Target: uniaxial stress of Sr6SnPbO2 (P4/mmm) equal to −1.2 GPa within 0.2 GPa, varying strain along [100] under uniaxial stress. Method MACE-MPA-0+D3(BJ), code MACE. There are no runs outside -2, -1, +1 and +2 %, so intermediate settings cannot be checked.

I began at −2 % and got −1.8 GPa. The value so far is too low. Since more stretching needs more tensile stress, the next setting to try is −1 %, which gives −0.8 GPa. Result: no match. The neighbouring settings −2 % and −1 % straddle −1.2 GPa, and neither is within the tolerance. −1 % is nearest, at −0.8 GPa, and a linear estimate between them places the target at about −1.4 %.